# Search for a specified formation energy among crystals of three elements

This memo describes a search among 9 crystals of three elements for one with a formation energy of −1.01 eV/atom, within 0.08 eV/atom. Candidates are calculated one by one with PBEsol in VASP.

Each candidate is listed below together with its known mean atomic mass.

```
candidate          mean atomic mass (u)
Mg3Co5O8 (P3m1)                      31
Ta2HgMo (Heusler)                   165
Ag3Au3Sn2 (P-6m2)                   144
Sr2PbO4 (I4/mmm)                     64
Al4InN5 (R3m)                        29
Zr3HfO8 (R-3m)                       48
TiTaAl2 (Amm2)                       71
NaSbS2 (R-3m)                        52
MnZnS2 (R3m)                         46
```

For crystals of three elements, earlier results indicate that the formation energy is mostly higher where the mean atomic mass is higher. This trend is used to select the next candidate. A first calculation, for Ag3Au3Sn2, gives −0.07 eV/atom. To lower the result, the next crystal has a lower mean atomic mass: Sr2PbO4, at 64 u. Its calculation gives −2.07 eV/atom. Since the result falls short of the target, the next candidate should have a higher mean atomic mass. This is TiTaAl2 (71 u), which gives −0.32 eV/atom. The search is closed without a match. Based on the results obtained and the rule used to guide the search, the desired crystal should have a mean atomic mass between 64 u and 71 u, but none of the remaining candidates falls in that range. The closest result was that of TiTaAl2, at −0.32 eV/atom.